The goal is the share of Ti replaced by Sn that brings the lattice parameter a of TiO2 (rutile) to 4.74 Å, with a tolerance of 0.01 Å. The runs use HSE06 in VASP 6.6.1. The search is limited to the settings 0, 25, 50, 75 and 100 %.

The first run, at 50 %, gives 4.67 Å. Too low, and with only one run the right direction is unclear, so we probe 75 %, which returns 4.71 Å. From a linear estimate on the last two points, the target lies at about 94 %. The run at the nearest setting, 100 %, gives 4.76 Å. The target of 4.74 Å lies between the results for 75 % and 100 %, which are neighbouring settings, but neither result falls within the tolerance. The closest is 100 %, with 4.76 Å. A straight line between the two results reaches the target at about 90 %.